I tried to determine the biaxial strain in the (0001) plane at which Co6WMo (P-6m2) reaches a mean nearest-neighbour distance of 2.4505 Å, allowing a deviation of 0.0020 Å. All runs were done with PBEsol in VASP. Runs were possible only at -1, -0.5, 0, +0.5 and +1 %, so I had to choose from these values.

I began with a run at −1 %, which gave 2.4391 Å.
The value so far was too low. Since stretching a crystal usually moves its atoms apart, I moved to 0 %, which gave 2.4614 Å.
A linear estimate from the last two runs put the target at about −0.49 %. I could not use that value exactly, so I ran −0.5 % instead and obtained 2.4511 Å.
Since this lies within the tolerance, I took it as the final result and stopped.